This section searches 11 crystals of four elements for a formation energy of -2.431 eV/atom, with a tolerance of 0.080 eV/atom. The calculations use PBE+U in VASP and proceed candidate by candidate. The mean atomic mass of every candidate is already known. The table lists it.

<table>
<tr><th>candidate</th><th>structure</th><th>mean atomic mass (u)</th></tr>
<tr><td>CsRb2FeF5</td><td>P4/mbm</td><td>50.5</td></tr>
<tr><td>K2CrSi3O9</td><td>P1</td><td>23.9</td></tr>
<tr><td>BaLuNi2O5</td><td>P4/mmm</td><td>56.6</td></tr>
<tr><td>Sr3Gd2Mg2Sb6</td><td>Pbam</td><td>104.3</td></tr>
<tr><td>VCrCo2O6</td><td>C2</td><td>31.7</td></tr>
<tr><td>Ca2MnGe2O8</td><td>P4bm</td><td>31.4</td></tr>
<tr><td>RbMgMnF6</td><td>Imma</td><td>31.0</td></tr>
<tr><td>MgCr4FeO8</td><td>Imm2</td><td>29.7</td></tr>
<tr><td>Cs4SrNi3F12</td><td>R-3m</td><td>51.2</td></tr>
<tr><td>Eu4Ga8In8Cu3</td><td>P4/mmm</td><td>98.9</td></tr>
<tr><td>SrFeNiO4</td><td>Cm</td><td>38.0</td></tr>
</table>

Earlier work on crystals of four elements shows a common tendency. Those with the higher mean atomic mass mostly also have the higher formation energy. The next candidate is chosen with this in mind. A first calculation for VCrCo2O6 gives a formation energy of -1.890 eV/atom. The value lies above the target. A lower mean atomic mass is called for, and K2CrSi3O9, at 23.9 u, gives -2.821 eV/atom. Through the two latest results we draw a straight line, which meets the target near a mean atomic mass of 27.2 u. We take MgCr4FeO8, with 29.7 u, and obtain -2.403 eV/atom. With -2.403 eV/atom, MgCr4FeO8 lies within the tolerance. The search ends after three runs.